### Search of crystals of space group C2/m for a target volume per atom

Candidates: 10 crystals of space group C2/m. The volume per atom of each is calculated in turn with r2SCAN in VASP until one reaches 17.86 Å³ within 0.30 Å³. The candidates and their known mean atomic mass values are as follows.

| candidate | mean atomic mass (u) |
|---|---|
| In2Ni3Sb2 | 93 |
| W6Mo | 171 |
| YAlIn2N4 | 50 |
| TiRu3O8 | 40 |
| Y2C3N6 | 27 |
| Sc2Ti2O7 | 27 |
| Al4GeO8 | 24 |
| VW2Si4Ge2 | 75 |
| Si6GeSnO16 | 26 |
| Ge4Te3Se | 94 |

Guide for crystals of space group C2/m: a higher mean atomic mass mostly means a larger volume per atom, according to earlier results.

1. Candidate 1: YAlIn2N4. Result: 12.16 Å³.
2. The result is below the target, so the next candidate has a higher mean atomic mass: Ge4Te3Se, at 94 u. It gives 25.46 Å³.
3. A straight line through the last two results places the target at a mean atomic mass of about 69 u. Of the remaining candidates, VW2Si4Ge2 is nearest, at 75 u, and gives 13.71 Å³.
4. Joining the last two results by a straight line gives a mean atomic mass of roughly 82 u for the target. The closest candidate left is In2Ni3Sb2, with 93 u. It gives 18.03 Å³.

This is the crystal sought, and the search ends.